The question is at which biaxial strain in its plane the mean nearest-neighbour distance of GaInSeS (single layer) reaches 2.540 Å, within 0.002 Å. I approached it with PBEsol calculations in SIESTA. Please keep in mind that only -1.5, 0, +1.5 and +3 % can be computed. Intermediate settings are not accessible.

At 0 %, the calculation gives 2.514 Å. Because stretching a crystal usually moves its atoms apart, and the current value is too low, the appropriate next step is +1.5 %. The run there gives 2.528 Å. A straight line through the last two runs reaches the target at about +2.8 %. The nearest available setting is +3 %, which gave 2.541 Å. This lies within the tolerance, so the search ends here.